Target in-plane stress for BeO (P4_2/mnm): a scan over biaxial strain in the (001) plane

At which biaxial strain in the (001) plane does BeO (P4_2/mnm) have an in-plane stress of 1.99 GPa, to within 0.40 GPa? We address this with PET-OMAD-S+D3(BJ) calculations in UPET 0.3.1. Runs were possible only at the settings -1, -0.5, +0.5 and +1 %.

At +1 %, the calculation yields 3.93 GPa.

The value obtained so far is too high. Since more stretching needs more tensile stress, the search moves to +0.5 %. This run gives 1.95 GPa. The result falls within the tolerance. In total, the search took two runs.